Selection among crystals of space group C2/c by band gap

Which of 8 crystals of space group C2/c has a band gap of 4.2 eV within 0.2 eV? Candidates are calculated one at a time with r2SCAN in GPAW 26.7.0. Known mean atomic mass for all candidates:

```
candidate  mean atomic mass (u)
Ca2InPd2                  81.56
Na3BSe3                   45.24
Na2PbO2                   57.04
InCuO                     64.79
TaW2Mo                   161.15
LuScTi2O7                 38.88
CsAlS2                    56.00
YIn2N3                    60.09
```

For crystals of space group C2/c, earlier results show that those with a higher mean atomic mass mostly have a smaller band gap. The next candidate is chosen on this basis.

Na2PbO2 is calculated first. Its band gap is 2.2 eV. The result is below the target, so the next candidate has a lower mean atomic mass: LuScTi2O7, at 38.88 u. It gives 4.1 eV. This crystal is the one sought. The search is complete.